We want the pressure at which YSe (rock salt) has a Fermi velocity of 8.75 ×10⁵ m/s, to within 0.02 ×10⁵ m/s, and we find it with LDA (VWN) calculations in FLEUR MaX-R8.1. The structures themselves were not relaxed in these calculations. That step had been done earlier with PBEsol. Runs are possible at 0, 1, 2, 3 and 4 GPa, and at no other settings.

A first calculation at 0 GPa yields 8.46 ×10⁵ m/s.

The opening run sat at one end of the range of settings, and its value was too low. With only one direction left to explore, we move to 1 GPa, which produces 8.56 ×10⁵ m/s.

The last two runs, joined by a straight line, reach the target at roughly 2.9 GPa. So the next run is at 3 GPa, the nearest setting available, giving 8.76 ×10⁵ m/s.

With this result inside the tolerance, the search is complete after three runs.